The question here is which strain along [110] under uniaxial stress brings the volume per atom of Na2Te (antifluorite) to 31.601 Å³ within 0.020 Å³, and we address it with PBEsol in VASP 6.6.1. Runs were possible at -1.6, -0.8, 0, +0.8 and +1.6 % and at no other settings, which limits the question to these points.

We begin at -0.8 %, which yields 31.467 Å³. The value so far was too low. Because stretching a crystal usually gives it more volume, the next run used +0.8 %, which gave 31.712 Å³. From the last two runs, a linear estimate puts the target at roughly +0.08 %. At 0 %, the closest setting available, the result is 31.589 Å³. The value is therefore acceptable, and the search concludes after three runs in total.